Finding the strain along [0001] under uniaxial stress that gives NbN (WC type) a target transverse strain

We looked for the strain along [0001] under uniaxial stress that brings the transverse strain of NbN (WC type) to -0.088 % (tolerance 0.020 %), calculating with r2SCAN in the unnamed plane-wave code. Calculations can only be run at the following settings: -1, -0.5, +0.5 and +1 %.

Starting at -1 %, we obtain 0.172 %.
The value so far is too high. Since a crystal that is stretched in one direction usually shrinks across it, the next run uses -0.5 %, which gives 0.086 %.
From the last two runs, a linear estimate gives roughly +0.51 %. The run at +0.5 %, the closest available, yields -0.084 %.
Close enough to -0.088 %, so the search is complete.